At what share of Sb replaced by Bi does the lattice parameter b of Sb2TeSe2 (R3m) come to 4.2334 Å, give or take 0.0050 Å? This search answers the question with rVV10 calculations run in the unnamed plane-wave code. Runs are available at 0, 25, 50, 75 and 100 % and at no other settings.

A first calculation at 75 % returns 4.2874 Å. The value lies above the target. One point does not show the direction of change, so we try 100 % next and get 4.3140 Å. The linear estimate from the last two runs is about 24 %. The nearest setting we can use is 25 %, and it gives 4.2365 Å. With this result inside the tolerance, we stop after three runs.

Each of the runs above appears in the table below, in the order it was made.

| share replaced (%) | b (Å) |
|---|---|
| 75 | 4.2874 |
| 100 | 4.3140 |
| 25 | 4.2365 |